## Searching crystals of space group C2/m for a given minimum direct gap

Find which of 10 crystals of space group C2/m has a minimum direct gap within 0.2 eV of 1.8 eV. Each candidate is calculated in turn, using r2SCAN+SOC in the unnamed plane-wave code. All structures were first relaxed using r2SCAN.

For every candidate the mean atomic mass is known in advance:

| candidate | mean atomic mass (u) |
|---|---|
| YAlN2 | 36.0 |
| AlGa2N3 | 34.7 |
| Ba2SrCaLi4Bi4 | 105.5 |
| AlIn2N3 | 49.8 |
| Y2Si2O7 | 31.5 |
| ScAlN2 | 25.0 |
| LaCN | 55.0 |
| Sc2Si2O7 | 23.5 |
| Lu2Si2O7 | 47.1 |
| Y2AlN3 | 41.1 |

Earlier results for crystals of space group C2/m show that those with a higher mean atomic mass mostly have a smaller minimum direct gap. This guides the choice.

We begin with Y2Si2O7, which gives 5.5 eV.

The value is too high. Moving to a higher mean atomic mass, LaCN (55.0 u) gives 0.8 eV.

A straight line through the last two results puts the target at a mean atomic mass of about 50.0 u. Of those left, AlIn2N3 is nearest (49.8 u) and gives 1.8 eV.

We have found the crystal matching 1.8 eV, after three runs.